Calculations with PET-MAD-S 1.6 in UPET were run to find the biaxial strain in the (001) plane that brings the mean nearest-neighbour distance of Zn3CdO4 (Pm) to 1.974 Å, within 0.002 Å. For this search, the permitted settings are -3, -1.5, 0, +1.5 and +3 % and no others.

At 0 %, the first run gives 1.987 Å. It is known that stretching a crystal usually moves its atoms apart. As the current value is too high, the next setting is -1.5 %, and it gives 1.980 Å.

Drawing a straight line through the last two results puts the target near -2.8 %, so the next run is at -3 %. It gives 1.973 Å. Since the result falls within the tolerance of the target, the search ends.

The table below gives every run in the order of execution.

| strain (%) | mean nearest-neighbour distance (Å) |
|---|---|
| 0 | 1.987 |
| -1.5 | 1.980 |
| -3 | 1.973 |